**Crystals that contain zirconium: locating a crystal with a chosen density**

This search covers 12 crystals that contain zirconium. We seek a density of 3.0 g/cm³ within 0.2 g/cm³. Each candidate is calculated in turn with SevenNet-0 in SevenNet. The known mean atomic masses of the candidates are as follows.

```
candidate,mean atomic mass (u)
PbZrO3 (cubic perovskite),69.28
Zr4CN3 (C2/m),52.37
ZrHf2SiO8 (R3m),50.36
ZrSi3O8 (Pm),25.29
ZrHfZn2 (P4mm),100.12
Zr2NbO6 (P-3m1),41.26
ZrHf3N4 (Imm2),85.34
ZrHfO4 (C2),55.62
BaSrZrSnO6 (Pmmm),53.09
ZrHf3O8 (P-42m),62.89
ZrTiSi2 (Pmc2_1),48.82
ZrTiNbO6 (P3m1),36.44
```

For crystals that contain zirconium, mean atomic mass and density mostly rise together in earlier results. A higher mean atomic mass therefore suggests a higher density.

A first calculation, for ZrHfZn2, gives 8.9 g/cm³. Since the value is too high, we try BaSrZrSnO6. Its mean atomic mass of 53.09 u is lower. The result is 6.0 g/cm³. Too high, so a crystal with a lower mean atomic mass is tried: ZrSi3O8, at 25.29 u, which gives 2.9 g/cm³. This crystal matches the target of 3.0 g/cm³. No further candidates are needed.